This search goes through 10 crystals of space group R3c to find a band gap of 3.826 eV, within 0.200 eV. One candidate is calculated at a time, using r2SCAN+rVV10 in the unnamed plane-wave code.

Earlier calculations give the volume per atom for each candidate, as listed below.

```
candidate  volume per atom (Å³)
MgTiO3                    10.12
BiFeO3                    12.25
ScAlO3                     9.69
GaBiO3                    11.94
AlInS3                    19.35
LiTaO3                    10.40
MgPbO3                    11.93
LiNbO3                    10.46
MgHfO3                    11.27
MgSiO3                     8.32
```

In crystals of space group R3c, as earlier results show, the band gap mostly falls as the volume per atom rises: a larger volume per atom goes with a smaller band gap. This guides the search. MgPbO3 is calculated first. The result is 1.358 eV. The result is below the target. A crystal with a smaller volume per atom is next, MgSiO3 at 8.32 Å³, and it gives 6.505 eV. Joining the last two results by a straight line suggests a volume per atom of about 10.20 Å³. MgTiO3, at 10.12 Å³, is the nearest remaining candidate and gives 3.890 eV. The result meets the target value 3.826 eV. This crystal is the one sought, found after three runs.